**Screening of crystals of space group P6_3/mmc that contain iridium for formation energy**

The aim is to find, among 10 crystals of space group P6_3/mmc that contain iridium, one with a formation energy of -0.7698 eV/atom to within 0.0400 eV/atom. Candidates are calculated one after another using r2SCAN in the unnamed code.

The following table lists the volume per atom of each candidate, known from earlier calculations.

| candidate | volume per atom (Å³) |
|---|---|
| IrB2 | 9.5 |
| Cu3Ir | 12.3 |
| SrIrAs | 23.2 |
| NbIr3 | 14.8 |
| Ta2Al3Ir | 15.2 |
| Ir2CS | 12.9 |
| VIr3 | 13.8 |
| ZrIr3 | 15.6 |
| Nb2Al3Ir | 15.5 |
| Ir3W | 14.4 |

Previous results show a trend within crystals of space group P6_3/mmc that contain iridium: a larger volume per atom mostly goes with a lower formation energy. The search uses this to choose.

For the first candidate, IrB2, the formation energy comes out as -0.0616 eV/atom. Because the last result is too high, Ir3W is chosen next for its larger volume per atom, 14.4 Å³. It yields -0.3634 eV/atom. Too high a result leads to ZrIr3, a candidate with a larger volume per atom (15.6 Å³). The calculation gives -0.7453 eV/atom. The result matches the target of -0.7698 eV/atom within the tolerance, so this is the crystal that was looked for.